### Matching a target elastic constant C11 within a set of crystals of three elements

This search asks which of 9 crystals of three elements reaches an elastic constant C11 of 176.19 GPa, within 9.00 GPa. The elastic constant C11 is computed for a single candidate at each step, with SevenNet-0+D3(BJ) in SevenNet. Earlier calculations give the mean nearest-neighbour distance of each candidate, listed below.

\begin{tabular}{lr}
\hline
candidate & mean nearest-neighbour distance (Å) \\
\hline
BaInAs (P3m1) & 2.977 \\
K2NiO2 (I4/mmm) & 2.113 \\
ScAlO3 (R3c) & 1.914 \\
AlInO3 (R3m) & 1.948 \\
In2TeSe (P-3m1) & 2.759 \\
MgB2F8 (P-3m1) & 1.459 \\
GaInSe2 (P-6m2) & 2.559 \\
Sc2Br3Cl3 (R3) & 2.549 \\
ScInO3 (R3m) & 2.092 \\
\hline
\end{tabular}

For crystals of three elements, earlier results suggest a simple guide: a larger mean nearest-neighbour distance usually comes with a lower elastic constant C11. The search begins with ScInO3, which gives 262.49 GPa. That is too high, so the next candidate should have a larger mean nearest-neighbour distance: Sc2Br3Cl3, with 2.549 Å. It gives 34.17 GPa. The last two results, joined by a straight line, call for a mean nearest-neighbour distance of about 2.265 Å. We take K2NiO2, the nearest remaining match at 2.113 Å, and get 40.89 GPa. After three runs, the search ends without a match. Judging by the results so far and the rule that guided the search, the crystal we want should have a mean nearest-neighbour distance between 2.092 Å and 2.113 Å, but none of the untried candidates falls in that range. The closest result came from ScInO3, at 262.49 GPa.